This section searches 8 crystals of space group P2/m that contain oxygen for one with an electronic permittivity of 3.33 within 0.09. Each candidate's electronic permittivity is calculated in turn with PBE, using VASP.

The minimum direct gap of each candidate is known from earlier calculations and is listed below.

| candidate | minimum direct gap (eV) |
|---|---|
| ScInCu2O4 | 1.306 |
| Ca4SnPbO8 | 1.992 |
| Mg5ZnO6 | 3.561 |
| AlGaCu2O4 | 1.307 |
| ScAlCu2O4 | 2.091 |
| Mg7ZnO8 | 3.614 |
| ScGaCu2O4 | 1.428 |
| Si2GeSnO8 | 2.131 |

Earlier results for crystals of space group P2/m that contain oxygen show that those with a larger minimum direct gap mostly have a lower electronic permittivity, and this guides the choice of candidates.

1. The search starts with ScInCu2O4, which gives 5.60.
2. Since the result is above the target, Mg5ZnO6 is chosen next for its larger minimum direct gap of 3.561 eV. Its result is 3.45.
3. The result lies above the target. The next choice, Mg7ZnO8, has a larger minimum direct gap of 3.614 eV and gives 3.38.

With this the search is complete after three runs: this is the crystal required.